At which share of C replaced by B does the lattice parameter a of VWC2 (Pmm2) reach 2.805 Å, within 0.002 Å? Calculations with SevenNet-l3i5 in SevenNet 0.13.0 answer this. Runs are possible only at the following settings: 0, 6.25, 12.5 and 25 %.

A first run at 0 % yields 2.783 Å.

The result of the first run, made at an end of the range, is too low. Only settings on one side are left, and 12.5 % comes next, giving 2.805 Å.

That is close enough to the target, so the search stops here.